# The minimum direct gap of crystals that contain selenium: locating a target value

Among 14 crystals that contain selenium, one is to be found whose minimum direct gap equals 2.39 eV within a tolerance of 0.07 eV. The candidates are calculated one after another, with LDA in CP2K 2026.2. For each candidate, the formation energy has been calculated previously. These values are collected in the table.

| candidate | structure | formation energy (eV/atom) |
|---|---|---|
| Al2Cd2Se5 | P-3m1 | -0.65 |
| Mg2Al2Se5 | P-3m1 | -1.00 |
| AlSbTeSe2 | R3m | -0.38 |
| Al8Se7S | P3m1 | -0.75 |
| Zn2TeSe | P3m1 | -0.52 |
| Ga5CuSe8 | P-42m | -0.54 |
| MgAlGaSe4 | I-4 | -0.86 |
| Mo2SeS3 | C2/m | -1.00 |
| Ga3Te2Se | C2/m | -0.40 |
| In2SeS | R3m | -0.56 |
| MgCu2SiSe2S2 | Fmm2 | -0.66 |
| CdPbSeS | Pmm2 | -0.38 |
| MgSe | wurtzite | -1.18 |
| Sn4Se3S5 | P3m1 | -0.42 |

Earlier results for crystals that contain selenium show a tendency for a higher formation energy to go with a smaller minimum direct gap, and this tendency guides the search.

The search is begun with In2SeS, for which 0.36 eV is obtained. A value below the target calls for a crystal with a lower formation energy. The choice falls on MgSe (-1.18 eV/atom), which yields 2.36 eV. This crystal meets the target within the tolerance, and no further candidates are examined after two runs.